The aim is to find the strain along [1-100] under uniaxial stress at which the volume per atom of W2Se3S (P3m1) reaches 19.30 Å³, within 0.01 Å³. This is determined by calculations with PET-OMat-S+D3(BJ) in UPET. Runs can be carried out at -1.5, -1, -0.5 and 0 % and at no other settings.

The search was started at 0 %, where a value of 19.36 Å³ was obtained. As the result is too high and stretching a crystal usually gives it more volume, the search was moved accordingly. With −0.5 %, 19.30 Å³ was obtained. The target of 19.30 Å³ is thereby met within the tolerance, and the search was stopped.